The density of 11 crystals that contain nitrogen is calculated one by one with HSE06 (unnamed code) until one reaches 9.20 g/cm³ within 0.30 g/cm³.

Mean atomic mass is available for every candidate:

| candidate | structure | mean atomic mass (u) |
|---|---|---|
| Ta5V3N8 | Amm2 | 73 |
| Ta3Mo3C5N | P2 | 75 |
| TaNb4C2N3 | P-6m2 | 62 |
| Zr2HfAlN | Cmcm | 80 |
| VMo3N4 | P-3m1 | 49 |
| Ti2Nb2CN3 | P4mm | 42 |
| Sc2GaN3 | C2/c | 34 |
| HfTiN2 | R-3m | 64 |
| TaNbCN | R3m | 75 |
| Li2SeC2SN2 | P1 | 22 |
| Zr5C2N3 | P-6m2 | 52 |

Previous results for crystals that contain nitrogen: higher mean atomic mass, mostly higher density. Used to order the candidates.

Began with Zr5C2N3, which gives 6.86 g/cm³. This is too low, so the next candidate has a higher mean atomic mass: HfTiN2, with 64 u. It gives 10.07 g/cm³. From the last two results, linearly, target at mean atomic mass ≈ 61 u. TaNb4C2N3 comes closest with 62 u and gives 9.40 g/cm³. Accepted as the crystal looked for. Total: three runs.